Finding the strain along [100] under uniaxial stress that gives LaLu2YO6 (Pm) a chosen density

The question is which strain along [100] under uniaxial stress brings the density of LaLu2YO6 (Pm) to 7.814 g/cm³, within 0.008 g/cm³. Runs with PBE in GPAW are used to find it. The search is restricted to -2, -1, 0, +1 and +2 %, since runs are possible at these settings alone.

The search begins at 0 %, which gives 7.896 g/cm³.

The last result was too high. The correction follows from the fact that stretching a crystal usually lowers its density. The next run was made at +1 %. This gave 7.858 g/cm³.

A straight line through the last two runs reaches the target at about +2.2 %. The nearest available setting is +2 %, which gives 7.819 g/cm³.

This result lies within the tolerance, so the search ends here.